Selecting crystals of three elements by density

Which of 15 crystals of three elements has a density of 9.0 g/cm³, within 0.3 g/cm³? The density is calculated with PBEsol in GPAW, one candidate at a time. The following table gives the known mean atomic mass of every candidate.

<table>
<tr><th>candidate</th><th>structure</th><th>mean atomic mass (u)</th></tr>
<tr><td>Mn3GeC</td><td>Pm-3m</td><td>49.9</td></tr>
<tr><td>NaPt3B</td><td>P6/mmm</td><td>123.8</td></tr>
<tr><td>In2TeS</td><td>Pmn2_1</td><td>97.3</td></tr>
<tr><td>InCuSe2</td><td>I-42d</td><td>84.1</td></tr>
<tr><td>Si3GeC2</td><td>I-4m2</td><td>30.2</td></tr>
<tr><td>YAlPt</td><td>P-62m</td><td>103.7</td></tr>
<tr><td>TiNbO4</td><td>I-4m2</td><td>34.1</td></tr>
<tr><td>Al2CuRu</td><td>Cmme</td><td>54.6</td></tr>
<tr><td>YAl8Co4</td><td>I4/mmm</td><td>41.6</td></tr>
<tr><td>Ru2SiGe</td><td>P2_1/m</td><td>75.7</td></tr>
<tr><td>ZrTaC2</td><td>Fd-3m</td><td>74.0</td></tr>
<tr><td>Sb2CS</td><td>R3m</td><td>71.9</td></tr>
<tr><td>TiCo2Hg</td><td>Heusler</td><td>91.6</td></tr>
<tr><td>Pb2TeSe</td><td>Imma</td><td>155.2</td></tr>
<tr><td>TiCu2W</td><td>P4mm</td><td>89.7</td></tr>
</table>

Earlier results for crystals of three elements show that those with a higher mean atomic mass mostly have a higher density. This guides the choice of candidates.

Candidate 1, YAl8Co4, yields 4.9 g/cm³. To bring the value up, TiCu2W is chosen for its higher mean atomic mass of 89.7 u. It yields 10.8 g/cm³. The last two results, on a straight line, place the target near a mean atomic mass of 75.0 u. We take Ru2SiGe, the closest of the rest at 75.7 u, and obtain 9.0 g/cm³. The search therefore ends: this is the crystal sought.